The question is at which pressure the Drude plasma energy of Pd (fcc) reaches 7.80 eV, within 0.03 eV. Calculations with PBEsol in the unnamed code answer it. Runs are possible only at the following settings: 0, 5, 10, 15 and 20 GPa.

A first run at 0 GPa gives 7.46 eV. Run 1 used the outermost setting. The value was below the target. Settings past this end do not exist. The search therefore continues inward with 5 GPa. This run gives 7.65 eV. By a straight line through the last two points, the target lies near 8.9 GPa. 10 GPa is the nearest setting available. It yields 7.82 eV. This value is within the tolerance around the target of 7.80 eV. The search is complete after three runs.